I looked for the pressure at which GaB3PN3 (Pmm2) has a band gap of 1.36 eV, within 0.01 eV. The runs used rev-vdW-DF2 in VASP. Keep in mind that the settings are limited to 0, 2, 4 and 8 GPa.

I started at 0 GPa. That gave 1.55 eV. My first run was at an end of the range. The value came out too high. That leaves settings on one side only, so I moved to 4 GPa. It gives 1.43 eV. A straight line through the two latest results hits the target near 6.3 GPa. The nearest setting is 8 GPa, and there the result was 1.36 eV. This lies within the tolerance of the target. The search took three runs.